The aim is to find, among 12 crystals that contain lutetium, one with a band gap of 5.597 eV, within 0.200 eV. Candidates are calculated one by one with PBE0@PBE in GPAW. Structures had been relaxed with PBEsol before these calculations. The table lists the known mean atomic mass for each candidate.

```
candidate	mean atomic mass (u)
Lu2AsN (P3m1)	109.7
LuNbO4 (P-4m2)	55.3
LuYO3 (P6_3/mmc)	62.4
Lu2AlGaO6 (R3)	54.3
LuAl2BiO6 (Fm-3m)	53.4
Rb2LuAgI6 (Fm-3m)	121.5
LuTlTe2 (R-3m)	158.6
LuYMgO4 (I4mm)	50.3
LuGaAsP (Pmm2)	87.6
LiLuO2 (R-3m)	53.5
LuYSi2O7 (C2)	39.3
LuBO3 (R-3c)	46.8
```

Earlier results for crystals that contain lutetium suggest that a higher mean atomic mass usually comes with a smaller band gap. The search uses this. The search starts with LuAl2BiO6, which gives 4.651 eV. Too low. Next comes LuYSi2O7, with a lower mean atomic mass of 39.3 u. Result: 7.601 eV. A straight line through the last two results puts the target at a mean atomic mass of about 48.9 u. LuYMgO4 comes nearest among those left, at 50.3 u, and gives 5.699 eV. This is the crystal that was looked for, so the search ends.